The pressure at which Ta3Cr3W2N4 (P4mm) attains a given lattice parameter a

For Ta3Cr3W2N4 (P4mm), the aim is a lattice parameter a of 3.0147 Å, within 0.0008 Å, by adjusting the pressure. Each run is calculated with PBE in GPAW 26.7.0. Calculations are available only at 0, 2, 4 and 6 GPa.

A first calculation at 0 GPa gives 3.0255 Å. The result is too high, and because pressure usually shortens the lattice parameters, the search moves to 4 GPa, where the value is 3.0143 Å. This falls within the tolerance, which concludes the search. Interpolation between the runs puts exactly 3.0147 Å at about 3.86 GPa.